At what pressure does CuAuIBr (Pmm2) reach a volume per atom of 24.493 Å³, to within 0.100 Å³? To find out, we run PBEsol calculations in VASP 6.6.1 at several settings. The settings available for a run are 0, 1.5, 3, 4.5 and 6 GPa, and nothing in between.

To begin, we calculate at 0 GPa. The result is 27.101 Å³. We know that pressure lowers the volume per atom. With the current value too high, the workflow steps to 1.5 GPa and obtains 26.310 Å³. Going by a straight line through the two latest results, the target should be at roughly 4.9 GPa. So we take 4.5 GPa, the nearest available, and obtain 25.058 Å³. A linear estimate from the last two runs suggests 5.9 GPa. The nearest setting on offer is 6 GPa, and it gives 24.535 Å³. The result falls within the tolerance, which completes the search.

Here is the full list of runs described above, from first to last.

| pressure (GPa) | volume per atom (Å³) |
|---|---|
| 0 | 27.101 |
| 1.5 | 26.310 |
| 4.5 | 25.058 |
| 6 | 24.535 |